HfSiC2 (P3m1): finding the right biaxial strain in the (0001) plane for a target in-plane stress

Here's the question. At what biaxial strain in the (0001) plane does the in-plane stress of HfSiC2 (P3m1) reach -10.90 GPa, within 1.00 GPa? We answer it with PBE calculations in VASP. Runs are possible at -3, -1.5, +1.5 and +3 %. That's the full list.

The first run is at +1.5 %, and it gives 4.73 GPa. So far the value is too high. We know that more stretching needs more tensile stress. So the next setting is -1.5 %. It gives -5.38 GPa. A linear estimate from the last two runs says about -3.1 %. Closest available is -3 %. It gives -11.49 GPa. That is inside the tolerance. We end the search after three runs.